The task is to find the biaxial strain in the (0001) plane at which ScInO3 (R32) has a band gap of 2.854 eV, within 0.020 eV. The runs use PBE in VASP. Only the following settings are available: -1, 0, +1 and +2 %.

Starting at 0 %, the result is 2.755 eV.
That is too low, and one run alone does not show which way to go, so a second run is made at -1 %. It gives 2.864 eV.
This is within the tolerance, so the search ends here.